Finding the pressure at which Ti6TaVC4 (Cm) has a desired lattice parameter c

This study addressed the pressure required for a lattice parameter c of 6.05 Å in Ti6TaVC4 (Cm), within 0.01 Å. The lattice parameter c was calculated with PBE using the unnamed plane-wave code. Only the settings 0, 3, 6 and 9 GPa were available for the calculations.

The starting point was 6 GPa, with a result of 5.98 Å. The result was too low, so the next setting was taken on the side indicated by the relation that pressure usually shortens the lattice parameters. 3 GPa was then calculated, giving 6.02 Å. A linear estimate from the last two runs placed the target near 0.7 GPa. The run at 0 GPa, the closest available setting, yielded 6.06 Å. The result was accordingly accepted as matching the target of 6.05 Å, and the search was stopped.